This section determines the share of K replaced by Cs at which K2AgBi (Cmcm) attains a mean nearest-neighbour distance of 3.360 Å, within 0.007 Å, using PBE calculations carried out in VASP 6.6.1. Calculations are available at 0, 25, 75 and 100 % and at no other settings.

Starting at 100 % gives a value of 3.388 Å.

Too high a value from the first run, made at the end of the available range, leaves only one direction open. The next run therefore uses 25 % and gives 3.283 Å.

According to a straight line through the two most recent results, the target lies at about 80 %. Since the nearest setting available is 75 %, the next run is made there and gives 3.360 Å.

Since this falls within the tolerance, the search is complete.